## The pressure at which Sn (diamond) reaches a set maximum zone-centre phonon frequency without LO shift

At which pressure does the maximum zone-centre phonon frequency without LO shift of Sn (diamond) come to 192 cm⁻¹, within 2 cm⁻¹? The search answers this with PBEsol calculations in VASP. Calculations are available only at 0, 2, 4 and 6 GPa.

At 0 GPa, the first run gives 181 cm⁻¹. The first run used an extreme setting. Its value was too low. Only settings on one side remain. The next run uses 2 GPa. It gives 193 cm⁻¹. The target of 192 cm⁻¹ is reached within the tolerance. The search ends after two runs.